In this part I wanted to find out at which thickness of a film with (0001) faces the mean nearest-neighbour distance of NbSi2 (P6_222) reaches 2.5083 Å, within 0.0030 Å. To answer this I ran calculations with PET-MAD-S 1.6 in UPET 0.3.1. The settings available to me were 4.4, 6.6, 8.8 and 10.9 Å, and no others.

My first run, at 8.8 Å, gave 2.5582 Å. Since the result was too high and a single run did not show the direction, I ran a second calculation at 10.9 Å, which gave 2.5604 Å. I had moved in the wrong direction, so my next run was at 4.4 Å, on the other side. The result was 2.5071 Å. That is close enough to the target of 2.5083 Å, and the search ended after three runs.